For Sr2ZrO4 (I4/mmm), the biaxial strain in the (001) plane is varied until the volume per atom comes to 14.28 Å³ within 0.05 Å³, with each run calculated by PBEsol in GPAW. Runs are possible only at the following settings: -4.5, -3, -1.5 and 0 %.

A first run at 0 % comes out at 15.20 Å³.
At present the value is too high. Physics tells us that stretching a crystal usually gives it more volume, so -1.5 % comes next. Its result is 14.89 Å³.
From the last two runs, a straight line puts the target at about -4.5 %. Closest to that is -4.5 %, with a result of 14.28 Å³.
That is close enough to 14.28 Å³, and the search stops after three runs.